### Selecting from crystals that contain magnesium by formation energy

Sought is the one among 11 crystals that contain magnesium whose formation energy equals 0.3969 eV/atom within 0.0700 eV/atom. Each candidate is calculated in turn with rev-vdW-DF2 using VASP.

The following table lists the known mean atomic mass of every candidate.

```
candidate,mean atomic mass (u)
MgCdS2 (P-6m2),50.21
Y4MgZnS8 (F-43m),50.13
MgIn2S4 (P6_3mc),54.60
Li2MgHgF6 (P4/mmm),35.28
MgSn3O4 (Cm),55.55
NaMg2As2 (R-3m),44.29
MgGeO2 (C2/m),32.23
Mg2Sc2Te2S3 (P-3m1),54.43
MgGa2SiO6 (P-6m2),28.78
MgReAs2 (R3m),90.09
Mg2Sb2O5 (P-3m1),41.35
```

For crystals that contain magnesium, earlier results point to a trend: a higher mean atomic mass mostly comes with a higher formation energy. The choice of candidates follows it.

1. Starting with MgGeO2, the calculation gives −1.8961 eV/atom.
2. Too low. Moving to a higher mean atomic mass, the next choice is MgReAs2 (90.09 u), which yields 0.3571 eV/atom.

The target of 0.3969 eV/atom is met within the tolerance by this crystal, and no further candidates are needed.